This search asks at which biaxial strain in its plane Hf3TeS5 (single layer) reaches a film height of 3.11 Å, within 0.01 Å. GPAW with PBE supplies the values. The available runs use 0, +1.5, +3 and +6 %, and nothing lies in between.

At 0 %, the first calculation yields 3.33 Å. The search starts at the end of the available range, but the value there is too high. As a result, every remaining candidate lies on one side, and +3 % comes next. It yields 3.22 Å. A straight line through the last two runs reaches the target at about +6.0 %. The nearest available setting is +6 %, and it gives 3.11 Å. The run at +6 % gives 3.11 Å, which meets the target of 3.11 Å. The search takes three runs.